Goal: find the biaxial strain in the (001) plane at which MnS (rock salt) has a net spin moment per atom of 2.277 μB, within 0.006 μB. We use revPBE calculations in FLEUR. The crystal structures were relaxed with PBE before these calculations. Values are available at -2.4, -1.2, 0, +1.2 and +2.4 %. Other settings have no entries.

We start at -1.2 %. This gives 2.246 μB.

The result is below the target. A second run at 0 % shows the direction. It gives 2.276 μB.

This is close enough to 2.277 μB. The search is complete.